Crystals of space group Fm-3m with a given minimum direct gap

Which of 14 crystals of space group Fm-3m has a minimum direct gap of 0.89 eV, within 0.20 eV? The minimum direct gap is calculated for one candidate at a time with mBJ in VASP. All structures are those obtained by prior relaxation with r2SCAN.

The candidates, with their known mean atomic mass:

```
candidate	mean atomic mass (u)
Cs2PtI6	136
Sr6BiSbN2	88
Ba2VInO6	54
Tl2SnI6	143
Ba2ScNbS6	60
Li2TaNbO6	38
Ba2InSbO6	61
NaLaSn2O6	50
Cs3As	118
Sr2ZrSnO6	48
Rb2InAgCl6	61
Tl2SnCl6	82
K2SiF6	24
Cs2RbBiF6	67
```

Earlier results for crystals of space group Fm-3m show that those with a higher mean atomic mass mostly have a smaller minimum direct gap, which guides the choice of candidates. The first calculation, of Li2TaNbO6, yields 3.03 eV. To lower the result, Ba2InSbO6, with a higher mean atomic mass of 61 u, is calculated next: 2.62 eV. The value is too high. Sr6BiSbN2 is calculated next, because its mean atomic mass of 88 u is higher. The result is 0.85 eV. Sr6BiSbN2 gives 0.85 eV, meeting the target after three runs.